## Searching among crystals that contain arsenic for a chosen elastic constant C44

The task is to find, among 13 crystals that contain arsenic, a crystal with an elastic constant C44 of 30.81 GPa, within 2.00 GPa. We calculate the elastic constant C44 for one candidate after another, with PBEsol in VASP 6.6.1.

The following table gives the mean nearest-neighbour distance for each candidate, as obtained in earlier calculations.

```
candidate	structure	mean nearest-neighbour distance (Å)
Al3Sb2As	P3m1	2.5645
Ca2AsCl	R-3m	2.9057
ZrHfAsC	P3m1	2.4207
YPtAs	half-Heusler	2.7436
AlIn2AsP2	I-4m2	2.4839
Ga2BAsP2	I-4m2	2.2191
Ga4In3As7	R3m	2.4976
B4SbAs3	P-43m	2.1073
AlGa2In2As5	I-4m2	2.5135
CaLiAs	P-6m2	2.6898
AlIn2As3	P3m1	2.5421
GaAs	wurtzite	2.4480
Al4AsP3	P-43m	2.3845
```

The choice is guided by what earlier results show for crystals that contain arsenic. Within this group, a larger mean nearest-neighbour distance mostly comes with a lower elastic constant C44. For GaAs, the first crystal we calculate, the elastic constant C44 is 34.54 GPa. We are above the target, and a crystal with a larger mean nearest-neighbour distance comes next: Ga4In3As7, at 2.4976 Å. Its result is 29.73 GPa. This crystal is the one we were looking for, so the search ends here.